## The volume per atom of TaWTe8 (P422) as the strain along [001] under uniaxial stress is varied

Using the unnamed code and PBE, we look for the strain along [001] under uniaxial stress at which the calculated volume per atom of TaWTe8 (P422) equals 30.353 Å³, allowing a deviation of 0.020 Å³. You are limited to the settings -1.5, -1, -0.5 and 0 %, and no runs can be made at values in between.

The first calculation, at −1.5 %, yields 30.003 Å³. Since the value is too low and stretching a crystal usually gives it more volume, there is no need to test settings on the other side. The next run, at −0.5 %, produces 30.232 Å³. If we draw a straight line through the two most recent results, it meets the target near +0.03 %. We therefore run at 0 %, the closest setting we can use, and get 30.346 Å³. That is close enough to the target of 30.353 Å³, and the search stops after three runs.

Taken together, the calculations above make up the following list of runs, given in chronological order.

```
strain (%)  volume per atom (Å³)
−1.5                      30.003
−0.5                      30.232
0                         30.346
```